At which biaxial strain in the (001) plane does the in-plane stress of GaP (zinc blende) come to 0.6 GPa, within 0.1 GPa? I tried to answer this with PET-OMAD-S+D3(BJ) calculations in UPET. The settings available to me were limited to -1, -0.5, +0.5 and +1 %.

I started at −1 % and got −1.3 GPa. So far the value was too low. It is well established that more stretching needs more tensile stress, so the next setting to try was −0.5 %, and it gave −0.7 GPa. The linear estimate from the last two runs is about +0.58 %. The nearest setting I can use is +0.5 %, which gives 0.6 GPa. This is within the tolerance, so the search is over.